What biaxial strain in the (0001) plane gives W4SeS7 (P3m1) the volume per atom we want?

At which biaxial strain in the (0001) plane does the volume per atom of W4SeS7 (P3m1) reach 18.6 Å³, give or take 0.1 Å³? Calculations with r2SCAN+rVV10 in the unnamed code can answer that. Only 0, +0.8, +1.6 and +2.4 % are available as settings for the runs.

At 0 %, the first calculation comes out at 18.4 Å³. The value so far is too low. Since stretching a crystal usually gives it more volume, the next setting to try is +1.6 %, which gives 18.9 Å³.

The last two runs, joined by a straight line, reach the target at roughly +0.64 %. So the next run is at +0.8 %, the nearest setting available, giving 18.6 Å³. This is close enough to the target of 18.6 Å³, and the search stops.

All of the runs mentioned so far are collected below, in the order they were done.

```
strain (%)  volume per atom (Å³)
0                           18.4
1.6                         18.9
0.8                         18.6
```